### Which of the single layers that contain chlorine meets a set work function

This search looked for a work function of 5.794 eV, within 0.050 eV, among 11 single layers that contain chlorine. The work function was computed candidate by candidate with PBEsol in VASP.

Earlier calculations had already given the mean nearest-neighbour distance for every candidate. These values are shown in the table.

```
candidate,mean nearest-neighbour distance (Å)
NiClO,2.02
CoClO,1.99
TiFeCl6,2.36
CoPd5Cl2,2.57
ZrHfBi2ICl,2.75
MgFeI2BrCl,2.61
CrRuCl6,2.33
ZrHfSb2ICl,2.72
FeCl2,2.42
TiCl3,2.40
Mg2Fe2I5BrCl2,2.63
```

Earlier data on single layers that contain chlorine linked a larger mean nearest-neighbour distance with a smaller work function in most cases. This relation, limited to single layers that contain chlorine, directed the search.

Candidate 1, FeCl2, gave a work function of 5.389 eV. Since the value fell short of the target, CrRuCl6 was chosen for its smaller mean nearest-neighbour distance of 2.33 Å. Its result was 5.999 eV. A straight line through the last two results put the target at a mean nearest-neighbour distance of about 2.36 Å. Of the remaining candidates, TiFeCl6 came nearest (2.36 Å) and gave 5.690 eV. Search outcome: no match after three runs. Expected mean nearest-neighbour distance of the wanted crystal, from the data and the search rule: 2.33 Å to 2.36 Å. Untried candidates in that range: none. Closest result: TiFeCl6, 5.690 eV.